Finding the strain along [100] under uniaxial stress that gives BaPbO3 (Imma) a chosen volume per atom

The task is to find the strain along [100] under uniaxial stress that brings the volume per atom of BaPbO3 (Imma) to 16.35 Å³, within 0.01 Å³. Each run is a PBE calculation in Quantum ESPRESSO 7.5. Only the settings -1.5, -1, -0.5 and 0 % are open to us.

First run: at 0 %, the result is 16.43 Å³. At this point the value is too high. A known fact helps here: stretching a crystal usually gives it more volume. It points the search toward -0.5 %. The value for -0.5 % is 16.39 Å³. Draw a straight line through the last two results. It meets the target near -1.00 %. We run the nearest setting, -1 %, and get 16.35 Å³. This falls within the tolerance. No further runs are needed.